Runs with PBEsol in VASP 6.6.1 are used to find the biaxial strain in the (0001) plane at which the strain normal to the plane of BaW6O18 (P6mm) equals 0.31 % within 0.03 %. Calculations are available only at the following settings: -3, -1.5, +1.5 and +3 %.

The first run, at +1.5 %, gives -0.16 %. The value so far is too low. Since a crystal that is stretched in a plane usually gets thinner across it, the next run moves to -1.5 %, which gives 0.17 %. A straight line through the last two runs reaches the target at about -2.8 %. The nearest available setting is -3 %, which gives 0.31 %. The result is close enough to the target of 0.31 %, and the search stops here.